The question is which pressure brings the maximum zone-centre phonon frequency without LO shift of Na2Au2TeSe (P4mm) to 181 cm⁻¹, with a tolerance of 1 cm⁻¹. It is answered with PBEsol calculations in the unnamed code. No runs can be made at settings other than 0, 0.5, 1 and 1.5 GPa.

The initial run is at 0 GPa. It gives 170 cm⁻¹.

Starting from an extreme setting gave a value that is too low. That leaves settings on one side only, and the next run, with 1 GPa, gives 181 cm⁻¹.

This is within the tolerance, and the search ends here.